### Sheets that contain bismuth screened for energy above the bulk

We calculate the energy above the bulk of 12 sheets that contain bismuth one after the other with MACE-MPA-0+D3(BJ) in MACE 0.3.16, until a value lies within 0.008 J/m² of 0.212 J/m².

Earlier calculations give the layer spacing of each candidate, listed below.

```
candidate          form  layer spacing (Å)
InBi4SbTe9     2 layers              10.11
ScBiTeSe2      3 layers               9.64
AlBiS3         3 layers               9.19
MnBi2Te4       2 layers              13.72
InBi2SbTe6     2 layers              10.03
Bi2Sb2Te4SeS   2 layers               9.75
Bi2TeSe2       3 layers               9.76
BiSb3Te4Se2    3 layers               9.87
BiI3           2 layers               6.80
Bi2Sb2TeSe3S2  2 layers               9.61
Bi2Sb4Te9      2 layers              10.07
BiSbTe2Se      3 layers               9.97
```

The search draws on a trend seen earlier for sheets that contain bismuth: a larger layer spacing mostly comes with a higher energy above the bulk. For Bi2Sb2Te4SeS, the first candidate, the energy above the bulk comes out at 0.444 J/m². Since the value is above the target, the next candidate has a smaller layer spacing: AlBiS3 at 9.19 Å, giving 0.303 J/m². That is too high, so a crystal with a smaller layer spacing comes next: BiI3, with a layer spacing of 6.80 Å. It gives 0.209 J/m². With this result the crystal in question is found, after three runs.